Question for this entry: at which thickness of a film with (001) faces does the ionisation energy of BaO2 (I4/mmm) come to 4.573 eV (within 0.006 eV)? I answer it with r2SCAN runs in the unnamed code. For this, I am restricted to runs at 3.4, 6.9, 10.3 and 13.7 Å.

At 13.7 Å the result is 4.592 eV. My starting point was already at the end of the range, and the result there was too high. That leaves only one direction to go, so the next run was 10.3 Å, which gave 4.588 eV. Right direction, not far enough. Next is 6.9 Å, further on, which gives 4.573 eV. That matches 4.573 eV within tolerance. Done.